Search over biaxial strain in the (110) plane for a set strain normal to the plane in YO (zinc blende)

At what biaxial strain in the (110) plane does the strain normal to the plane of YO (zinc blende) reach -1.62 %, within 0.20 %? Calculations with PBEsol in VASP answer this. The choice of setting is limited to -2, -1, +1 and +2 %.

Starting at -1 % gives a value of 0.88 %. The last result was too high. The choice of the next setting follows from the fact that a crystal that is stretched in a plane usually gets thinner across it. That setting is +1 %. It yields -0.81 %.

The last two points, joined by a straight line, meet the target at about +2.0 %. The closest setting on offer is +2 %. There the value is -1.58 %. This is within the tolerance of the target. The search ends.